**The biaxial strain in the (110) plane at which BN (zinc blende) reaches a set minimum direct gap**

The minimum direct gap of BN (zinc blende) depends on the biaxial strain in the (110) plane. The aim is a value of 10.32 eV, within 0.04 eV. The runs use mBJ in VASP 6.6.1. The crystal structures had been relaxed with PBEsol before these calculations. Calculations are available only at 0, +1, +2 and +3 %.

The search starts at +2 %. The result is 9.73 eV. The value so far is below the target. The direction of change is not yet known. A second run at 0 % gives 10.33 eV. The result matches the target of 10.32 eV within the tolerance. No further run is needed. An exact value of 10.32 eV corresponds to about +0.03 %, by interpolation between the runs.